Screening nitrogen-doped crystals that contain sulfur by change in volume per atom

Among 8 nitrogen-doped crystals that contain sulfur, I search for a change in volume per atom of -2.91 % within 0.06 %, using PET-OMAD-S in UPET for one candidate after another. I list below the distance to the site's neighbours of each candidate, as known from earlier calculations.

```
candidate  crystal structure                     defect  mean distance to neighbours (Å)
Cu2GeTeS2               Imm2  N-doped, cell of 30 atoms                             1.90
CdCu2SnS4              I-42m  N-doped, cell of 32 atoms                             2.03
ZnS              zinc blende  N-doped, cell of 32 atoms                             1.94
Zr4Al2CS               P-3m1  N-doped, cell of 32 atoms                             2.28
Rh3Pb2S2                R-3m  N-doped, cell of 28 atoms                             2.00
Cu3AsS4               Pmn2_1  N-doped, cell of 32 atoms                             1.92
Cu2GeSe2S             Cmc2_1  N-doped, cell of 36 atoms                             1.93
CdS              zinc blende  N-doped, cell of 32 atoms                             2.15
```

Earlier results for nitrogen-doped crystals that contain sulfur show that those with a larger distance to the site's neighbours mostly have a larger change in volume per atom. I used this to choose among the candidates.

Starting with N-doped Cu3AsS4, I obtain a change in volume per atom of -3.08 %. Too low, so next comes N-doped ZnS with a larger distance to the site's neighbours of 1.94 Å, giving -2.93 %. So this crystal is the one I was looking for, found after two runs.